**Finding a crystal with a chosen linear thermal expansion coefficient at 300 K among crystals of space group R3m that contain sulfur**

Consider 8 crystals of space group R3m that contain sulfur. Using PBEsol in Quantum ESPRESSO, we calculate the linear thermal expansion coefficient at 300 K candidate by candidate until one reaches 6.94 ×10⁻⁶/K within 0.10 ×10⁻⁶/K.

We start from what earlier calculations have already established, namely the shear modulus of each candidate, given in the table that follows.

```
candidate  shear modulus (GPa)
ZnCdSeS                   21.9
ZnHgS2                    22.0
MgCdS2                    17.6
CdZnS2                    23.5
CdHgS2                    16.4
MgHgS2                    16.3
ZnBeS2                    45.0
MgZnSeS                   21.9
```

To guide the choice, we use what earlier results for crystals of space group R3m that contain sulfur show, namely that a higher shear modulus usually comes with a larger linear thermal expansion coefficient at 300 K.

The search opens with CdHgS2, whose linear thermal expansion coefficient at 300 K is 3.54 ×10⁻⁶/K.

This is too low, so we turn to a crystal with a higher shear modulus: ZnBeS2, whose shear modulus is 45.0 GPa. It gives 6.96 ×10⁻⁶/K.

With this result the search ends, since the crystal matches the target of 6.94 ×10⁻⁶/K.